# Screening crystals that contain cobalt for a target net spin moment per atom

Which of 13 crystals that contain cobalt has a net spin moment per atom of 0.61 μB, within 0.08 μB? To find out, the net spin moment per atom is calculated with PBEsol in VASP, one candidate at a time.

Previous calculations supply the starting point here, namely the volume per atom of each candidate:

```
candidate    structure  volume per atom (Å³)
CoCuPdSn          Pmm2                14.006
Zr2CoNi3Si4       C222                13.361
FeCoNi2B2         Fmm2                 8.505
Co3PdPt2        P4/mmm                12.837
MnFe3Co4            Cm                10.936
Co3Ge2S2          R-3m                13.185
MgZnCo2F10          C2                12.067
Co4NiRh           P3m1                11.081
CoNiW2          P4/mmm                12.997
Fe5Co4Ni        P4/mmm                10.968
InCoCuAg          P3m1                16.296
AlCo2Ni         P2_1/m                11.077
CoMo15           Pm-3m                15.079
```

For crystals that contain cobalt, previous calculations show that those with a larger volume per atom usually have a smaller net spin moment per atom, and the search makes use of this trend. First in line is CoCuPdSn, with a calculated net spin moment per atom of 0.24 μB. The value lies below the target. A smaller volume per atom is needed, and CoNiW2, with 12.997 Å³, gives 0.08 μB. With CoNiW2, the value went the wrong way, which shows that the volume per atom is not the only thing that matters. Even so, the search carries on. Since the value is below the target, the search moves to a crystal with a smaller volume per atom, namely AlCo2Ni (11.077 Å³), which gives 0.66 μB. This result is close enough to the target of 0.61 μB, which makes this crystal the one sought.